For SiGe (zinc blende), the pressure is to be found at which the Poisson's ratio comes to 0.246, with a tolerance of 0.002. The runs are done with PBEsol in Quantum ESPRESSO 7.5. Runs can be performed at the following settings only: 0, 1.5, 3, 4.5 and 6 GPa.

The first run is made at 0 GPa, and 0.214 is obtained.

Too low a value was returned by the first run, made at an extreme setting. This left settings on a single side, of which 3 GPa was taken next. It gave 0.241.

The last step went the right way but not far enough, so 4.5 GPa is tried next. It gives 0.253.

The search ends without a setting inside the tolerance. Of the two neighbouring settings 3 GPa and 4.5 GPa, whose results enclose the target of 0.246, the closer one is 3 GPa, at 0.241. Linear interpolation between them places 0.246 at about 3.6 GPa.